Screening crystals of space group R-3m for a given band gap

Which of 12 crystals of space group R-3m has a band gap of 5.422 eV, within 0.200 eV? We compute the band gap one candidate at a time with HSE06 in VASP 6.6.1. The mean atomic mass is already known for all candidates:

```
candidate,mean atomic mass (u)
BaNiF6,38.8
Cs2Sn2O3,78.7
GaCuSe2,72.8
SrHfN2,73.5
AlAgS2,49.7
BaSnF6,46.3
ZnSiN2,30.4
Pb2SeS,131.4
MgGeN2,31.2
CdCN2,38.1
AlAgSe2,73.2
LiInSe2,69.9
```

The choice is guided by earlier results for crystals of space group R-3m: where the mean atomic mass is higher, the band gap is mostly smaller.

For BaSnF6, the first candidate, the result is 7.506 eV.

Above the target, hence Cs2Sn2O3 next, whose mean atomic mass of 78.7 u is higher. Result: 1.712 eV.

The last two results, joined by a straight line, suggest a mean atomic mass of roughly 58.0 u. The remaining candidate nearest to it, AlAgS2 at 49.7 u, yields 2.683 eV.

The search ends without a match. The results so far and the search rule put the wanted mean atomic mass between 46.3 u and 49.7 u, and no untried candidate falls in that range. The closest result was that of BaSnF6, at 7.506 eV.